Goal: among 11 crystals that contain germanium, find one with a mean nearest-neighbour distance of 2.3500 Å within 0.0200 Å. The mean nearest-neighbour distance is computed with revTPSS in VASP for one candidate after another.

Known values of the mean atomic mass for all candidates:

| candidate | mean atomic mass (u) |
|---|---|
| SiGe (wurtzite) | 50 |
| WGe2 (P6_222) | 110 |
| Si5Ge (P3m1) | 36 |
| Ni4Si3Ge (R3) | 49 |
| ZrHfGe2O8 (I-4) | 45 |
| Ge3N4 (Fd-3m) | 39 |
| YNi2Ge2 (I4/mmm) | 70 |
| Ni3Ge (Cu3Au type) | 62 |
| Si2GeSn (P3m1) | 62 |
| GeSn3C4 (P-43m) | 60 |
| Ru4Si3Ge (R3) | 70 |

For crystals that contain germanium, earlier results link a higher mean atomic mass to a larger mean nearest-neighbour distance in most cases. That guided which candidate I took.

First run: Si2GeSn, giving 2.4679 Å. Above the target, so next comes SiGe, whose mean atomic mass is lower at 50 u. It gives 2.4044 Å. A straight line through the last two points gives a target mean atomic mass of roughly 40 u. Among those left, Ge3N4 is closest at 39 u, and its result is 1.9448 Å. Linear estimate from the last two results: a mean atomic mass of about 49 u. Nearest remaining candidate: Ni4Si3Ge, with 49 u. Result: 2.3560 Å. That is within tolerance of the target, so this is the crystal the search was for.